The question addressed here is what share of Sn replaced by C gives Si2Sn (Cm) a lattice parameter a of 17.4840 Å, to within 0.0400 Å. Each step is a calculation with PBEsol, carried out in GPAW. The available settings are limited to 0, 8.33, 12.5 and 25 %.

Starting at 0 %, the value obtained is 17.8623 Å. The first run used a setting at one end of the available range, and its value was too high. Only settings on one side therefore remain, and the next is 12.5 %, which gives 17.3808 Å. From a linear estimate the target should lie at roughly 9.8 %. The run is made at 8.33 %, the closest available setting, and returns 17.5978 Å. The search ends without a match. The target of 17.4840 Å lies between the results for 8.33 % and 12.5 %, which are neighbours among the available settings, yet both are outside the tolerance. 12.5 % comes closest with 17.3808 Å. Interpolating linearly gives roughly 10.5 %.

The table below lists every run described above, in the order in which they were carried out.

| share replaced (%) | a (Å) |
|---|---|
| 0 | 17.8623 |
| 12.5 | 17.3808 |
| 8.33 | 17.5978 |